The search covers 8 crystals of space group P3m1, with a transverse speed of sound of 4.0 km/s, within 0.1 km/s, as the aim. One candidate at a time is calculated with r2SCAN+D3(BJ) in GPAW 26.7.0.

For each candidate the mean nearest-neighbour distance is known from earlier calculations and appears in the following table.

```
candidate	mean nearest-neighbour distance (Å)
Zn4TeS3	2.35
Mg3HgSe2S2	2.50
ZnHg2Te2S	2.63
AlGaInAs3	2.49
HgCdTe2	2.82
AlGaInSb3	2.69
AlGaInP3	2.39
Al3BAs2P2	2.25
```

Since earlier results for crystals of space group P3m1 mostly pair a larger mean nearest-neighbour distance with a lower transverse speed of sound, the search is steered accordingly. The search starts with Mg3HgSe2S2, which gives 2.0 km/s. Since the result is too low, Al3BAs2P2 is taken next, with its smaller mean nearest-neighbour distance of 2.25 Å. It gives 4.0 km/s. This is the crystal in question, and no further candidates need be examined.